# Determination of the biaxial strain in the (111) plane at which ScSe (rock salt) attains a target density

The aim is to find the biaxial strain in the (111) plane at which the density of ScSe (rock salt) equals 5.18 g/cm³ to within 0.01 g/cm³. Calculations were performed with rSCAN in VASP 6.6.1. The computed settings are restricted to -4.5, -3, -1.5 and 0 %.

At 0 %, the first calculation yields 5.05 g/cm³. The result is too low. The side of the next step is fixed by the fact that stretching a crystal usually lowers its density, and the run at -1.5 % gave 5.12 g/cm³. A linear estimate based on the last two runs gives about -2.8 %. Of the available settings, -3 % is closest. It yields 5.18 g/cm³. This value lies within the tolerance of the target, and the search stops here.